For Al2GaInN4 (Pm), the density depends on the biaxial strain in the (001) plane. The aim is to find the setting that gives 5.070 g/cm³ within a tolerance of 0.010 g/cm³, and PET-OMat-S calculations in UPET 0.3.1 are used for this. The settings at which a calculation may be performed are restricted to -1, 0, +1 and +2 %.

The search is begun at +2 %, where 4.900 g/cm³ is found.

The next setting is fixed by the observation that stretching a crystal usually lowers its density. As the present value is too low, the run is made at 0 %. It gives 5.036 g/cm³.

The last step went in the right direction but not far enough, so the setting is moved further, to -1 %. This gives 5.106 g/cm³.

The search is ended without success. Although 5.070 g/cm³ is bracketed by the results for -1 % and 0 %, both lie outside the tolerance. The best available setting is 0 %, with 5.036 g/cm³, while interpolation suggests that the target would be reached at about -0.5 %.